## Which of the sheets that contain antimony has the electron affinity we want

Which of 8 sheets that contain antimony has an electron affinity of 5.6 eV, to within 0.1 eV? To find out, the electron affinity is calculated for one candidate at a time with PBE in CP2K. The table that follows sets out the mean nearest-neighbour distance for each candidate, taken from earlier calculations.

<table>
<tr><th>candidate</th><th>mean nearest-neighbour distance (Å)</th></tr>
<tr><td>GeSb2Te4</td><td>3.005</td></tr>
<tr><td>Bi2Sb2Te2SeS3</td><td>2.788</td></tr>
<tr><td>Bi4Sb2Se9</td><td>2.892</td></tr>
<tr><td>Bi4Sb2S9</td><td>2.757</td></tr>
<tr><td>BiSb3Se6</td><td>2.834</td></tr>
<tr><td>Sb2Te2S</td><td>2.977</td></tr>
<tr><td>SnBiSbTe4</td><td>3.121</td></tr>
<tr><td>Bi4Sb2Te9</td><td>3.098</td></tr>
</table>

Previous results for sheets that contain antimony suggest a useful rule: where the mean nearest-neighbour distance is larger, the electron affinity is mostly smaller. The search makes use of this.

For Sb2Te2S, the first crystal calculated, the electron affinity is 4.4 eV. Too low, so we turn to a smaller mean nearest-neighbour distance, choosing Bi4Sb2S9 (2.757 Å), which gives 5.6 eV. That settles it: this is the crystal that meets the target of 5.6 eV.